This search looks for a crystal with a formation energy of -0.1953 eV/atom, within 0.0300 eV/atom, among 11 crystals that contain aluminium. Each candidate in turn gets a PBE+D3(BJ) calculation in SIESTA. For each candidate, earlier calculations supply the mean nearest-neighbour distance, shown in the table that follows.

| candidate | mean nearest-neighbour distance (Å) |
|---|---|
| AlGa3In2N6 (P3m1) | 1.974 |
| AlGa3In2As6 (P3m1) | 2.506 |
| Al6Ga2SbP7 (Cm) | 2.384 |
| AlCuSe2 (I-42d) | 2.419 |
| LaAlO3 (R-3c) | 2.031 |
| Al3Ga3Sb4As2 (Cm) | 2.557 |
| Al4As3P (Pm) | 2.423 |
| Al2Ga2In4Sb3As5 (Amm2) | 2.577 |
| AlInSbAs (R3m) | 2.567 |
| Al2CuAgSe4 (I-4) | 2.444 |
| Al2SeS (R3m) | 2.396 |

Earlier results for crystals that contain aluminium show that those with a larger mean nearest-neighbour distance mostly have a higher formation energy. This guides the choice of the next candidate. For the first candidate, AlGa3In2N6, the calculation yields a formation energy of -0.5537 eV/atom. The result lies below the target. We move to a larger mean nearest-neighbour distance and take LaAlO3 (2.031 Å), which yields -3.4819 eV/atom. The result for LaAlO3 increases the distance to the target, against expectation from its mean nearest-neighbour distance. The search proceeds with other candidates. Since the value is too low, the next choice is Al2Ga2In4Sb3As5, with a larger mean nearest-neighbour distance of 2.577 Å. The calculation returns -0.1782 eV/atom. With -0.1782 eV/atom, Al2Ga2In4Sb3As5 falls within the tolerance, and the search stops after three runs.